We have 11 crystals of space group Fm-3m and want the one with a mean nearest-neighbour distance of 4.9250 Å, allowing 0.0300 Å. The mean nearest-neighbour distance is calculated with MACE-MPA-0 in MACE for one candidate at a time. For every candidate, the mean atomic mass is known in advance. Here are the values:

```json
[
  {"candidate": "Ba2TiSiO6", "mean atomic mass (u)": 44.7},
  {"candidate": "MgSc6CdC2", "mean atomic mass (u)": 43.0},
  {"candidate": "Cu3Sn", "mean atomic mass (u)": 77.3},
  {"candidate": "Ca2TaBiO6", "mean atomic mass (u)": 56.6},
  {"candidate": "Cs2NaAlF6", "mean atomic mass (u)": 43.0},
  {"candidate": "Cs2YAgCl6", "mean atomic mass (u)": 67.5},
  {"candidate": "GaFe3", "mean atomic mass (u)": 59.3},
  {"candidate": "CsRb3", "mean atomic mass (u)": 97.3},
  {"candidate": "Co21Ni2B6", "mean atomic mass (u)": 49.0},
  {"candidate": "Nb6AlSnC2", "mean atomic mass (u)": 72.7},
  {"candidate": "CsTlCl3", "mean atomic mass (u)": 88.7}
]
```

To choose the next candidate, we use a trend seen in earlier results for crystals of space group Fm-3m: those with a higher mean atomic mass mostly have a larger mean nearest-neighbour distance.

First we calculate Cs2NaAlF6 and obtain 2.1740 Å.

The value is too low, so we choose CsRb3, which has a higher mean atomic mass of 97.3 u. The calculation gives 4.9132 Å.

That meets the target of 4.9250 Å within the tolerance, so this is the crystal we wanted.